Task: find the share of Th replaced by Y that brings the volume per atom of ThN (rock salt) to 17.000 Å³ (tolerance 0.100 Å³). Method: r2SCAN, program: VASP. The set of settings for which results can be obtained is limited to 0, 25, 50, 75 and 100 %.

At 50 %, the first run yields 16.111 Å³.

Too low. To find the direction, a second run follows at 100 %, with the result 14.671 Å³.

From the last two runs, a straight line puts the target near 19 %. Taking the closest setting, 25 %, gives 16.718 Å³.

The step was in the right direction but too small. At 0 %, further along, the value is 17.265 Å³.

Result: no setting is within the tolerance. The target 17.000 Å³ is bracketed by the neighbours 0 % and 25 %, but both miss it. Closest: 0 %, with 17.265 Å³. Linear estimate for the target: about 12 %.